This search looked for the strain along [0001] under uniaxial stress that brought the volume per atom of MgSnO3 (R3c) to 11.52 Å³, with a tolerance of 0.01 Å³, using PET-OMat-S in UPET 0.3.1. The set of settings at which runs could be made was restricted to -3, -2, -1 and 0 %.

Starting at 0 %, the calculated value was 11.58 Å³. Because stretching a crystal usually gives it more volume, a result that was too high indicated which side to search next. The workflow ran −1 % and obtained 11.52 Å³. The result lay close enough to the target of 11.52 Å³, so the search stopped here.